A search of crystals that contain silicon for a given maximum zone-centre phonon frequency without LO shift

The question to be answered is which of 11 crystals that contain silicon has a maximum zone-centre phonon frequency without LO shift of 298.0 cm⁻¹, within 20.0 cm⁻¹. The maximum zone-centre phonon frequency without LO shift is calculated for one candidate at a time with r2SCAN in the unnamed code.

Below, each candidate is listed together with its known mean atomic mass.

```
candidate                  mean atomic mass (u)
SiC (P6_3mc)                                 20
TiSiC2 (P-4m2)                               25
SrSiO3 (cubic perovskite)                    33
SiO2 (C222_1)                                20
SiSnP2 (I-42d)                               52
CuSiP2 (I-42d)                               38
SiO2 (rutile)                                20
SiGe2Pb3 (P3m1)                             132
SiGeO4 (I4_1md)                              27
BaSiO3 (cubic perovskite)                    43
SiGe (P-6m2)                                 50
```

Earlier results for crystals that contain silicon show a tendency for a higher mean atomic mass to go with a lower maximum zone-centre phonon frequency without LO shift, and this tendency guides the search. SiGe is calculated first. The result is 488.8 cm⁻¹. This is too high, so a crystal with a higher mean atomic mass is taken next: SiSnP2, whose mean atomic mass is 52 u. It gives 482.2 cm⁻¹. The value lies above the target. A candidate with a higher mean atomic mass is therefore needed, and SiGe2Pb3, with 132 u, is calculated, giving 290.4 cm⁻¹. This crystal is therefore the one sought, and the search is ended.